### Solution: choosing the biaxial strain in the (001) plane that gives NaZnAs (P4/nmm) its wanted volume per atom

For NaZnAs (P4/nmm), find the biaxial strain in the (001) plane at which the volume per atom comes to 19.544 Å³ within 0.030 Å³. Each run is a calculation with LDA in SIESTA 5.4.2. Runs can be done only at 0, +0.75, +1.5 and +2.25 %.

At +0.75 %, the first run gives 19.138 Å³.

Known from physics: stretching a crystal usually gives it more volume. With the current value too low, the search moves to +1.5 % and obtains 19.338 Å³.

A straight line through the last two runs reaches the target at about +2.27 %. The nearest available setting is +2.25 %, which gives 19.531 Å³.

This is within the tolerance, so the search ends here.